Among 14 films that contain fluorine, which one has an electron affinity of 2.41 eV, within 0.20 eV? PBE calculations in GPAW are run for one candidate at a time. Geometries were not relaxed here. They were taken from a relaxation with PBEsol. Known band gap, taken from earlier calculations, per candidate:

```json
[
  {"candidate": "ZrNF(110)", "crystal structure": "half-Heusler", "film": "7.3 Å", "band gap (eV)": 3.24},
  {"candidate": "Li4NF(001)", "crystal structure": "I4_1/a", "film": "4.9 Å", "band gap (eV)": 0.79},
  {"candidate": "CaHfO2F2(11-20)", "crystal structure": "R3m", "film": "7.4 Å", "band gap (eV)": 4.16},
  {"candidate": "NaPF6(001)", "crystal structure": "Fm-3m", "film": "11.7 Å", "band gap (eV)": 6.88},
  {"candidate": "NaTlF2(11-20)", "crystal structure": "R-3m", "film": "7.0 Å", "band gap (eV)": 3.11},
  {"candidate": "ZnCdF4(100)", "crystal structure": "Cmmm", "film": "13.9 Å", "band gap (eV)": 2.48},
  {"candidate": "SnF2(001)", "crystal structure": "P4_12_12", "film": "6.1 Å", "band gap (eV)": 2.87},
  {"candidate": "CsScF4(100)", "crystal structure": "I-4m2", "film": "8.1 Å", "band gap (eV)": 6.35},
  {"candidate": "RbSO2F(001)", "crystal structure": "P2_1/m", "film": "20.4 Å", "band gap (eV)": 4.05},
  {"candidate": "LiAuF6(10-10)", "crystal structure": "R-3", "film": "4.3 Å", "band gap (eV)": 0.27},
  {"candidate": "CsBrF6(11-20)", "crystal structure": "R-3", "film": "8.0 Å", "band gap (eV)": 3.95},
  {"candidate": "K2SiF6(110)", "crystal structure": "Fm-3m", "film": "11.5 Å", "band gap (eV)": 6.64},
  {"candidate": "RbLiF2(001)", "crystal structure": "C2/c", "film": "3.9 Å", "band gap (eV)": 5.01},
  {"candidate": "CsRbSnF6(11-20)", "crystal structure": "P3m1", "film": "12.4 Å", "band gap (eV)": 5.17}
]
```

For films that contain fluorine, earlier results indicate that the electron affinity is mostly smaller where the band gap is larger. The search uses this to decide which candidate to try. The search starts with RbSO2F(001). The result is 1.99 eV. Too low, so the search moves to a smaller band gap. ZrNF(110) has 3.24 eV and gives 1.97 eV. The result for ZrNF(110) moved away from the target, against the rule of thumb. So the band gap is not all that counts. The search goes on. To raise the result, a candidate with a smaller band gap was selected, namely SnF2(001) (2.87 eV). It gave 2.46 eV. This crystal meets the target. Done.